This search determined the pressure at which the volume per atom of HfTi4Se10 (P-3m1) equalled 19.50 Å³ within 0.10 Å³, using PBE+D3(BJ) in GPAW 26.7.0. Only the settings 0, 1.5, 3, 4.5 and 6 GPa were open to calculation.

The run at 3 GPa came first and gave 19.97 Å³. The value so far was too high. Since pressure lowers the volume per atom, the next run used 6 GPa, which gave 19.11 Å³.

From the last two runs, a linear estimate placed the target at roughly 4.6 GPa. The nearest setting available was 4.5 GPa, which gave 19.51 Å³. The target of 19.50 Å³ was thereby met within the tolerance, and the search ended after three runs.